**Exercise: setting the band gap of Zn2SeS (P3m1) by changing the thickness of a film with (11-20) faces**

In this exercise, we look for the thickness of a film with (11-20) faces at which Zn2SeS (P3m1) has a band gap of 2.326 eV, to within 0.020 eV. The calculations use LDA in GPAW 26.7.0. The settings you can choose from are 3.8, 5.8, 7.7 and 9.6 Å, and nothing in between can be run.

The calculation at 9.6 Å comes out at 2.179 eV. Our first run sat at the end of the range of settings, and its value came out too low. Only settings on one side remain, so we try 5.8 Å next, which gives 2.382 eV. Since the results at 5.8 Å and 9.6 Å bracket the target, we try 7.7 Å, which lies between them, and get 2.331 eV. This is within the tolerance, so the search ends here.